# Finding the pressure that gave Al6Cu2Ru (I4/mmm) a set density

The question was at which pressure the density of Al6Cu2Ru (I4/mmm) came to 4.639 g/cm³, within 0.008 g/cm³. This was answered by LDA calculations in VASP. Runs were possible only at 0, 1.5, 3 and 4.5 GPa.

Run 1 was made at 3 GPa and gave 4.697 g/cm³. Result too high. Because pressure raises the density, the search moved to 0 GPa, which returned 4.581 g/cm³. A straight line through the last two runs reached the target at about 1.5 GPa. The nearest available setting was 1.5 GPa, which gave 4.639 g/cm³. That met the target within the tolerance. The search was closed after three runs.